Among 10 crystals that contain indium, we look for one with a Young's modulus of 82.6 GPa, to within 0.9 GPa. Candidates are calculated one after another with GFN1-xTB in tblite. Before the search, the mean nearest-neighbour distance of each candidate is known from previous calculations, as listed below.

| candidate | structure | mean nearest-neighbour distance (Å) |
|---|---|---|
| Al4Ga3InAs2P6 | Pm | 2.416 |
| Ga2InAs3 | Imm2 | 2.472 |
| Al2InAsP2 | Cm | 2.408 |
| AlIn4P5 | R3m | 2.523 |
| In5AsP4 | R3m | 2.586 |
| In2AsP | C2 | 2.593 |
| Al2Ga3InP6 | Pm | 2.418 |
| Al3In2P5 | R3m | 2.427 |
| Al8GaInP10 | Pm | 2.411 |
| Al4Ga2InAs6P | Cm | 2.416 |

Among crystals that contain indium, a larger mean nearest-neighbour distance mostly goes with a lower Young's modulus, as earlier results show. The search uses this to pick candidates. For the first candidate, AlIn4P5, the result is 70.1 GPa. Below the target: the next choice is Al3In2P5, with a smaller mean nearest-neighbour distance of 2.427 Å, giving 79.4 GPa. The value falls short of the target. A crystal with a smaller mean nearest-neighbour distance is next, Al8GaInP10 with 2.411 Å, and it gives 82.7 GPa. This crystal is the one sought, and the search ends.